## Determination of the pressure that yields a prescribed basal-plane lattice thermal conductivity at 300 K in La2SO2 (P-3m1)

The pressure at which the basal-plane lattice thermal conductivity at 300 K of La2SO2 (P-3m1) reaches 12.24 W/(m K), within 0.50 W/(m K), is sought here by calculations with PET-OMat-S+D3(BJ) in UPET. The settings considered here are restricted to 0, 2, 4, 6 and 8 GPa.

A first calculation at 2 GPa gives 14.24 W/(m K). As the value lies above the target and one run alone does not indicate the trend, 6 GPa is tried next, giving 18.89 W/(m K).

A straight line through the last two runs reaches the target at about 0.3 GPa. The nearest available setting, 0 GPa, gives 12.05 W/(m K). With this value, the target of 12.24 W/(m K) is met within the tolerance, so the search was ended after three runs.